Runs with PBE in Quantum ESPRESSO 7.5 are used to find the strain along [010] under uniaxial stress that brings the minimum direct gap of Si5Ge (Pmma) to 0.44 eV, within 0.01 eV. The choice is limited to -2.4, -1.6, -0.8 and 0 %, since runs are possible only there.

At 0 %, the first run gives 0.72 eV. At the first setting, which lies at one end of those available, the value is too high. It follows that the next candidate is -1.6 %. This run gives 0.54 eV. The last two runs, joined by a straight line, point to about -2.49 %. At -2.4 %, the nearest available setting, the value is 0.44 eV. This is within the tolerance, so the search ends after three runs.